The aim is to find, by calculation with PBEsol in Quantum ESPRESSO, the biaxial strain in the (001) plane for which the strain normal to the plane of VRuO4 (Cmmm) equals 0.573 % within 0.100 %. Calculations are available at -1, -0.5, +0.5 and +1 % and at no other settings.

We begin at +0.5 %, where the calculation yields -0.485 %. With the current result too low, the next step follows from the fact that a crystal that is stretched in a plane usually gets thinner across it. That step is -0.5 %, and its value is 0.509 %. Since this falls within the tolerance, the search is complete.